## The Young's modulus of crystals of three elements and the search for a specified value

The question addressed is which of 15 crystals of three elements reaches a Young's modulus of 95 GPa, within 6 GPa. The Young's modulus is obtained candidate by candidate from PET-OMat-S+D3(BJ) calculations in UPET 0.3.1. For each candidate, the volume per atom is available from earlier calculations. The values are as follows.

| candidate | structure | volume per atom (Å³) |
|---|---|---|
| Si2SeS3 | P-3m1 | 18.949 |
| CsPt2Te3 | R-3m | 32.066 |
| Cd6Te5Se | P31m | 33.640 |
| Al4AsP3 | P-4m2 | 20.852 |
| YScN2 | R3m | 16.120 |
| GaIn3Se4 | Cm | 28.102 |
| TaV3O10 | P1 | 10.880 |
| InAgBr4 | P2_1/c | 28.787 |
| Cd2AsI | R3m | 33.043 |
| Pt3SnS8 | P-3m1 | 18.640 |
| SiSnC2 | P6_3mc | 13.080 |
| RbKSe3 | Cm | 31.251 |
| Ga3InSe4 | Pm | 25.630 |
| W2TeSe3 | Pmm2 | 21.224 |
| ZnCd3Se4 | Pmm2 | 27.061 |

The choice of candidates is guided by earlier results for crystals of three elements, in which a larger volume per atom mostly accompanies a lower Young's modulus.

1. TaV3O10 is calculated first. Its Young's modulus is 171 GPa.
2. The value is above the target. A larger volume per atom is therefore sought, and Pt3SnS8 (18.640 Å³) is calculated next, giving 97 GPa.

The search among the crystals is therefore complete, with this crystal meeting the target of 95 GPa.